Which of 13 crystals that contain iridium has a formation energy of -1.45 eV/atom, within 0.09 eV/atom? The formation energy is calculated for one candidate at a time with PBE+U in VASP. Known values of mean atomic mass for the candidates:

```
candidate             mean atomic mass (u)
Ca2MnIrO6 (P2_1/c)                    42.3
Ba2MnIrO6 (I4/mmm)                    61.8
Sr3MnIr2O9 (P6_3mc)                   56.4
Ba6Mn5IrO18 (P3m1)                    52.6
GdIrC2 (Pnma)                         93.4
EuIn2Ir4Ge4 (I-42m)                  131.0
GdHo3Ir14C6 (P6/mmm)                 142.3
Eu2Al3Ir (P6_3/mmc)                   96.2
Mn2Ni2Ir2O9 (P-3c1)                   50.4
Sr2CoIrO6 (P-1)                       52.2
MgCoIr3O8 (P6_3mc)                    60.6
Eu2Ir3Pb5 (Cmc2_1)                   191.7
CoIr2O6 (C2/c)                        59.9
```

The choice follows a trend seen in earlier results for crystals that contain iridium: where the mean atomic mass is higher, the formation energy is mostly higher.

The first candidate is GdIrC2, with a calculated formation energy of 0.09 eV/atom. Too high. The next choice is Ca2MnIrO6, whose mean atomic mass is lower at 42.3 u. It yields -2.33 eV/atom. The straight line through the last two results reaches the target at a mean atomic mass of about 60.9 u, and MgCoIr3O8 (60.6 u) is closest among those left. It gives -1.45 eV/atom. This is the crystal that was looked for, after three runs.